### Identifying a crystal with a required minimum optical phonon frequency among crystals that contain phosphorus

Which of 13 crystals that contain phosphorus has a minimum optical phonon frequency of 67.0 cm⁻¹ within 2.0 cm⁻¹? To answer this, candidates were calculated one after another using PBE as implemented in Quantum ESPRESSO 7.5. The candidates and their known mean atomic mass are as follows.

```
candidate  structure  mean atomic mass (u)
Al3AsP2        I-4m2                    36
In5AsP4        I-4m2                    77
GaIn2As2P      I-4m2                    80
Mg2PBr          P3m1                    40
YGaP2          P-4m2                    55
GaAlP2           R3m                    40
AlSbPN           R3m                    48
Al3As2P         Imm2                    44
CaGa2P2     P6_3/mmc                    48
Mg2PI           P3m1                    52
Mg2PCl          P3m1                    29
B6P             R-3m                    14
Na3P           Fm-3m                    25
```

Previous results for crystals that contain phosphorus show a general tendency for the minimum optical phonon frequency to be lower when the mean atomic mass is higher, and candidates were chosen with this in mind.

The calculation for Al3AsP2, the first candidate, gives 106.7 cm⁻¹. As the result exceeds the target, we turned to AlSbPN, whose mean atomic mass is higher (48 u). The calculated value is 114.0 cm⁻¹. The result for AlSbPN moved away from the target, contrary to the rule of thumb, so the mean atomic mass is evidently not the only factor. Being above the target, this result points to a higher mean atomic mass. YGaP2, with 55 u, was therefore calculated next and gives 68.2 cm⁻¹. This crystal meets the requirement, and no further candidates were examined.